# Shear strain between [1-100] and [11-20] needed for a given mean nearest-neighbour distance of Zr2HfS6 (P-3m1)

For Zr2HfS6 (P-3m1), the shear strain between [1-100] and [11-20] is adjusted until the mean nearest-neighbour distance comes to 2.550 Å, within 0.001 Å. The mean nearest-neighbour distance is calculated with PET-MAD-S 1.6+D3(BJ) in UPET 0.3.1. Runs are available only at 0, +0.75, +1.5 and +2.25 %.

Starting at 0 %, the calculation gives 2.557 Å. The starting setting was the most extreme one available. Its value exceeded the target. Settings on the far side do not exist, so the search moved the other way. With +0.75 %, the value is 2.554 Å.

A straight line through the last two runs reaches the target at about +1.75 %. The nearest available setting is +1.5 %. It gives 2.550 Å. This value lies close enough to the target of 2.550 Å. The search is complete.